**The biaxial strain in the (100) plane at which HfTaSe2S2 (Pm) reaches a target volume per atom**

This section records a search for the biaxial strain in the (100) plane that brings the volume per atom of HfTaSe2S2 (Pm) to 20.8 Å³, with a tolerance of 0.1 Å³. All runs use PBE+D3(BJ) in VASP. Calculations are available only at the following settings: -1.5, 0, +1.5 and +3 %.

Starting at 0 %, the result is 21.1 Å³.

As the result to date is too high, and because stretching a crystal usually gives it more volume, the search moves to -1.5 %. This gives 20.6 Å³. Between the adjacent settings -1.5 % and 0 % the result passes through the target of 20.8 Å³, but neither value is within the tolerance, so no setting is found. Of the two, -1.5 % comes closest, at 20.6 Å³. By linear interpolation the target corresponds to approximately -0.9 %.